# Setting the lattice parameter a of Li2O (antifluorite) by share of Li replaced by Na

I ran PBEsol in VASP to find the share of Li replaced by Na at which Li2O (antifluorite) reaches a lattice parameter a of 5.550 Å. The tolerance was 0.040 Å. At the moment the only settings I can compute are 0, 25, 62.5, 87.5 and 100 %.

At 62.5 %, the first result is 5.253 Å.

That is too low. One run doesn't show which way to go, so I made a second one at 25 %. It gives 4.918 Å.

From the last two runs, a linear estimate gives about 96 %. The closest available choice is 100 %. The result there is 5.529 Å.

This one is within the tolerance. The search is finished.

Below are all the runs I just described, in the order they were made.

```
share replaced (%)  a (Å)
62.5                5.253
25                  4.918
100                 5.529
```